**Finding the biaxial strain in the (001) plane that gives GeO2 (rutile) a target phonon-limited electron mobility at 300 K in the strained plane**

I searched for the biaxial strain in the (001) plane that gives GeO2 (rutile) a phonon-limited electron mobility at 300 K in the strained plane of 347.3 cm²/(V s), accepting a deviation of 1.0 cm²/(V s). All runs used PBEsol with Quantum ESPRESSO. The mobility also draws on other calculations: HSE06 bands from VASP, and GGA electron–phonon couplings from Quantum ESPRESSO. The available settings are limited to -0.5, 0, +0.5 and +1 %, so the answer has to be taken from among these.

At 0 %, the calculation gives 344.5 cm²/(V s).

This falls short of the target. To find out which direction raises it, a second run at +1 % was made, giving 324.4 cm²/(V s).

That moved away from the target. Going in the opposite direction, to −0.5 %, gave 351.6 cm²/(V s).

Between −0.5 % and 0 %, two adjacent settings, the result passes the target of 347.3 cm²/(V s), but neither lies within the tolerance. The search therefore concludes without a match. The nearest result is that of 0 %, at 344.5 cm²/(V s), and a straight line between the two results suggests the target would be reached at approximately −0.20 %.